The aim is to find, among 15 crystals that contain nickel, a crystal whose quasiparticle mass enhancement is 1.36 to within 0.02. Each candidate is calculated in turn with PBEsol+DMFT using w2dynamics. The geometries used here come from an earlier relaxation with r2SCAN. DMFT describes the paramagnet at 600 K. For each candidate, the maximum instantaneous d-shell moment is known from previous calculations and is shown below.

| candidate | structure | max. instantaneous moment of a d shell (μB) |
|---|---|---|
| Ni4Sn2BiSb | I4/mmm | 0.959 |
| Al2NiPt | Heusler | 0.925 |
| CoNi3Cu4 | R3m | 1.646 |
| AlNi | CsCl type | 0.929 |
| NiC | Cmcm | 1.037 |
| Hf2Al3Ni | R-3m | 1.021 |
| Al3Ni | Pmmm | 0.979 |
| Al2NiPt5 | I4/mmm | 1.042 |
| CaNi2Ge2 | I4/mmm | 0.978 |
| CaNiGe | P4/nmm | 0.975 |
| Ni5AuSn6 | R-3 | 0.975 |
| NiIrSi2 | Pmc2_1 | 0.976 |
| GaNi5As | P4/mmm | 1.000 |
| Ni3Sn | Cu3Au type | 0.986 |
| ZrNi4Cu | F-43m | 1.013 |

Among crystals that contain nickel, earlier results indicate that a larger maximum instantaneous d-shell moment usually goes with a larger quasiparticle mass enhancement. That trend is used to guide the search.

The search begins with CaNi2Ge2, for which the quasiparticle mass enhancement is 1.22. Being too low, this calls for a candidate with a maximum instantaneous d-shell moment that is larger. Al2NiPt5, at 1.042 μB, gives 1.59. Drawing a straight line through the two most recent results suggests a maximum instantaneous d-shell moment near 1.002 μB, so the next candidate is GaNi5As, with 1.000 μB, which yields 1.37. This crystal fits the requirement, so no further candidates need to be checked.